The task is to find, among 12 crystals that contain thallium, a crystal with a maximum zone-centre phonon frequency without LO shift of 400.95 cm⁻¹, to within 10.00 cm⁻¹. Each candidate is calculated separately with MACE-MPA-0 in MACE 0.3.16. The mean atomic mass needs no new calculation. Its values for all candidates are:

| candidate | structure | mean atomic mass (u) |
|---|---|---|
| YTlAu2 | Heusler | 171.8 |
| GaTlTeSe | C2 | 120.2 |
| HfZnTl2S4 | C2/m | 97.6 |
| TlAs2 | P6/mmm | 118.1 |
| AlGaTlP3 | Imm2 | 65.7 |
| ScTlTeSe | R3m | 114.0 |
| ZnTl2SiS4 | C2/m | 78.8 |
| Ti3TlC | Pm-3m | 72.0 |
| Tl3I2Br | P-6m2 | 157.8 |
| Li3TlTe3 | Pm-3m | 86.9 |
| TlBiSeO | C2/m | 127.1 |
| VMn2Tl | Heusler | 91.3 |

The search is guided by earlier results for crystals that contain thallium: where the mean atomic mass is higher, the maximum zone-centre phonon frequency without LO shift is mostly lower. Starting with GaTlTeSe, we get 206.55 cm⁻¹. The result falls short of the target. We pick a crystal with a lower mean atomic mass, AlGaTlP3 at 65.7 u, and obtain 395.86 cm⁻¹. The result matches the target of 400.95 cm⁻¹, so this is the crystal sought. The search ends after two runs.